Which of these 11 selenium vacancies has a defect formation energy of 0.59 eV, give or take 0.10 eV? One candidate at a time, SevenNet-l3i5 calculations in SevenNet answer that.

Based on earlier calculations, the candidates have the following outward shift of the neighbours:

| candidate | crystal structure | defect | mean outward shift of neighbours (Å) |
|---|---|---|---|
| SrSe2 | I4/mcm | Se vacancy, cell of 23 atoms | -1.0 |
| Sb2Te2Se | – | Se vacancy, sheet, cell of 34 atoms | 0.2 |
| Zn5Se2S3 | Cm | Se vacancy (site 2 of 2), cell of 29 atoms | -0.1 |
| Pb2SeS | R-3m | Se vacancy, cell of 51 atoms | 0.1 |
| MgPbTeSe | R3m | Se vacancy, cell of 27 atoms | 0.4 |
| Na2SeO | P4/mmm | Se vacancy, cell of 31 atoms | 0.2 |
| MgZnSe2 | R3m | Se vacancy (next to 3 Mg and 1 Zn), cell of 27 atoms | -0.4 |
| SnSe2 | – | Se vacancy, sheet, cell of 35 atoms | 0.3 |
| Sb2TeSe2 | – | Se vacancy, sheet, cell of 34 atoms | 0.1 |
| Mg2Zn4Te3Se3 | P3m1 | Se vacancy (site 2 of 3), cell of 35 atoms | 0.1 |
| Zn2SeS | P-4m2 | Se vacancy, cell of 31 atoms | -0.1 |

The choice is guided by a trend seen in earlier results for selenium vacancies: a larger outward shift of the neighbours mostly goes with a lower defect formation energy. Starting with the Se vacancy in SnSe2, the result is -0.36 eV. Since the result is below the target, I picked the Se vacancy in Pb2SeS, with a smaller outward shift of the neighbours of 0.1 Å, and got 1.57 eV. To bring the value down, the Se vacancy in Sb2Te2Se is next, as its outward shift of the neighbours is larger (0.2 Å). The result is 0.59 eV. Close enough: this is the crystal that was wanted.